# Finding the pressure that gives MgCd2S3 (P6_3mc) a chosen lattice parameter c

We look for the pressure that brings the lattice parameter c of MgCd2S3 (P6_3mc) to 19.740 Å within 0.030 Å, using r2SCAN in VASP. The set of possible settings consists of 0, 1.5, 3, 4.5 and 6 GPa and nothing in between.

At 0 GPa, the first calculation yields 20.035 Å.

The current result is too high. We use the fact that pressure usually shortens the lattice parameters and choose 3 GPa as the next setting. This run gives 19.748 Å.

That is close enough to the target 19.740 Å, and the search ends. It takes two runs in total.